### Finding the biaxial strain in the (010) plane that gives WMo (Cmmm) the Fermi velocity we want

I searched for the biaxial strain in the (010) plane at which the Fermi velocity of WMo (Cmmm) is 7.563 ×10⁵ m/s, give or take 0.020 ×10⁵ m/s, using PBE in CP2K. Only 0, +1.5, +3 and +4.5 % are available as settings for these runs.

Starting at 0 %, the calculation gave 7.774 ×10⁵ m/s. After the first result came back too high at an end of the range, the search could only go one way. +1.5 % was next in line and returned 7.732 ×10⁵ m/s.

Still short of the target after a step the right way, I tried +4.5 %, which gave 7.358 ×10⁵ m/s. Going by a straight line through the last two points, about +2.9 % should hit the target. The nearest setting, +3 %, gave 7.568 ×10⁵ m/s. Since that falls inside the tolerance, no further runs were needed. In total it took four runs.